Among 13 crystals that contain indium, we look for one that reaches a minimum direct gap of 3.31 eV, within 0.10 eV, calculating each candidate with HSE06@PBE in GPAW. Before these calculations, the crystal structures were relaxed with PBEsol.

The following table shows the mean atomic mass, known in advance for every candidate.

| candidate | structure | mean atomic mass (u) |
|---|---|---|
| In3AsP2 | Cm | 80.22 |
| Sr2InPO6 | Fm-3m | 41.70 |
| GaInN2 | P6_3mc | 53.14 |
| K4TaInCl12 | R-3m | 48.75 |
| AlInP2 | Pmc2_1 | 50.94 |
| LiInO2 | I4_1/amd | 38.44 |
| InSe | Pnnm | 96.90 |
| GaInBi2O6 | P-6m2 | 69.85 |
| In6AsP5 | P-4m2 | 76.56 |
| AlGa2InO6 | P-3m1 | 37.72 |
| Al7InN8 | Pm | 25.98 |
| Al2In2As3P | Cm | 67.42 |
| Ga5InAs6 | Cm | 76.08 |

Earlier results for crystals that contain indium show that those with a higher mean atomic mass mostly have a smaller minimum direct gap, and this guides the choice of the next candidate.

Starting with In6AsP5, we find a minimum direct gap of 1.14 eV.

The value falls short, so the search moves to a lower mean atomic mass. LiInO2, at 38.44 u, returns 4.06 eV.

A linear estimate from the last two results points to a mean atomic mass near 48.23 u. The closest remaining candidate is K4TaInCl12 (48.75 u), which yields 3.26 eV.

That matches the target of 3.31 eV, and the search stops after three runs.